**A prescribed volume per atom for Ti3CoPd2Ge3 (Amm2) and the biaxial strain in the (001) plane required to reach it**

Calculations with PBEsol, performed with CP2K, are used to establish at which biaxial strain in the (001) plane the volume per atom of Ti3CoPd2Ge3 (Amm2) comes to 14.94 Å³ within 0.01 Å³. The settings open to calculation are restricted to -0.5, 0, +0.5 and +1 %.

The first run, at -0.5 %, gives 14.79 Å³. Because the current result is too low and stretching a crystal usually gives it more volume, the search proceeds to 0 %. The value found there is 14.87 Å³. A straight line through the last two runs reaches the target at about +0.44 %. The nearest available setting is +0.5 %, which gives 14.94 Å³. This value lies within the tolerance of the target, so the search is concluded after three runs.

For reference, the runs are summarised below in the sequence in which they were made.

```
strain (%)  volume per atom (Å³)
-0.5                       14.79
0                          14.87
0.5                        14.94
```